The question is which biaxial strain in the (001) plane gives InAg3 (Cu3Au type) a mean nearest-neighbour distance of 2.933 Å, within 0.002 Å. It was answered by calculations with r2SCAN in the unnamed code. Calculations are available only at the following settings: -1.5, -1, -0.5 and 0 %.

At 0 %, the starting point, the result is 2.962 Å.
The value so far is too high. Since stretching a crystal usually moves its atoms apart, the next setting to try is −0.5 %, which gives 2.947 Å.
From the last two runs, a linear estimate places the target at about −0.97 %. At −1 %, the closest available setting, the result is 2.932 Å.
This is within the tolerance of the target, so the search stops here after three runs.